For ZnCdO2 (P3m1), the pressure is sought at which the lattice parameter a equals 3.1496 Å within 0.0100 Å. All runs use PET-OMAD-S in UPET 0.3.1. Runs exist for 0, 5, 10 and 20 GPa only.

The first run, at 0 GPa, gives 3.3737 Å. At this point the value is too high. From physics, pressure usually shortens the lattice parameters, so 10 GPa comes next, with a result of 3.2591 Å. A straight line through the last two runs reaches the target at about 19.6 GPa. The nearest available setting is 20 GPa, which gives 3.1553 Å. That result meets the target of 3.1496 Å within the tolerance, so no further runs are needed.

The table below gives every run in the sequence in which it was performed.

```
pressure (GPa)   a (Å)
0               3.3737
10              3.2591
20              3.1553
```